The biaxial strain in the (010) plane giving Zn2NiCu (Pmmm) a minimum optical phonon frequency of 125.13 cm⁻¹ (within 0.90 cm⁻¹) is sought. Each run uses PBE in VASP. Runs are available only at -2.4, -1.2, 0, +1.2 and +2.4 %.

Initial setting 0 %, result 130.36 cm⁻¹.

Above target, direction unknown from one point. Second run at -2.4 % gives 118.72 cm⁻¹.

Estimate by straight line: -1.1 %. Next run at -1.2 %: 125.09 cm⁻¹.

The result is close enough to 125.13 cm⁻¹. Search ends.